Target: a density of 4.641 g/cm³ for CdZnS2 (P-4m2), to within 0.005 g/cm³, by varying the biaxial strain in the (110) plane. Calculations were done with PBEsol in VASP. Calculations can only be run at the following settings: -1.6, -0.8, 0, +0.8 and +1.6 %.

The first run, at 0 %, gives 4.590 g/cm³. Stretching a crystal usually lowers its density, as is well established. With the value too low, the search moves to −0.8 % and obtains 4.614 g/cm³.

A straight line through the last two runs reaches the target at about −1.70 %. The nearest available setting is −1.6 %, which gives 4.640 g/cm³. Close enough to 4.641 g/cm³, so the search is complete.